Finding the biaxial strain in the (100) plane that gives PtSnSe4 (P2/m) the wanted mean nearest-neighbour distance

Question: which biaxial strain in the (100) plane brings the mean nearest-neighbour distance of PtSnSe4 (P2/m) to 2.551 Å, within 0.001 Å? We use r2SCAN+D3(BJ) calculations in GPAW to find out. Only the settings -0.5, 0, +0.5 and +1 % can be used for the runs.

The first run is at +1 %. It gives 2.558 Å. The value so far is too high. Since stretching a crystal usually moves its atoms apart, we move to 0 %. It gives 2.551 Å. The result is within the tolerance. The search is done.